Take 13 crystals of space group Fm-3m. We look for a density of 3.47 g/cm³, with a tolerance of 0.20 g/cm³. We calculate one crystal after another with PBE in VASP.

The mean atomic mass is available for all candidates. Here are the values:

```
candidate   mean atomic mass (u)
NaCa2OsO6                   38.9
Ba2YBiO6                    66.9
BaSrMn2O6                   43.1
Cs2TlBiCl6                  89.2
Li3P                        12.9
Ca2AgOsO6                   47.4
Rb2KCrF6                    37.6
Li3Sb                       35.6
Ge3Sn                       84.1
Li3As                       23.9
TiTa3                      147.7
Cs2NaLaF6                   54.2
BaCaRu2O6                   47.6
```

For crystals of space group Fm-3m, a higher mean atomic mass mostly goes with a higher density. That is what earlier results show. So it guides which candidate we pick. We start with Ba2YBiO6. The result is 6.80 g/cm³. The value is above the target. Next comes a crystal with a lower mean atomic mass: Li3Sb, at 35.6 u. Its result is 3.37 g/cm³. That result falls inside the tolerance. The search ends here with this crystal, after two runs.